# Choice of the pressure for a prescribed band gap of Mg3Zn2O5 (R-3m)

Objective: the pressure at which Mg3Zn2O5 (R-3m) has a band gap of 2.288 eV, to within 0.010 eV. Method: PBE as implemented in VASP. Calculations are available only at the following settings: 0, 2, 4 and 8 GPa.

The first run, at 0 GPa, gives 2.228 eV.

With the first result, obtained at the end of the range, lying below the target, the remaining candidates all lie on one side. 2 GPa follows and yields 2.293 eV. This lies within the tolerance, and the search ends.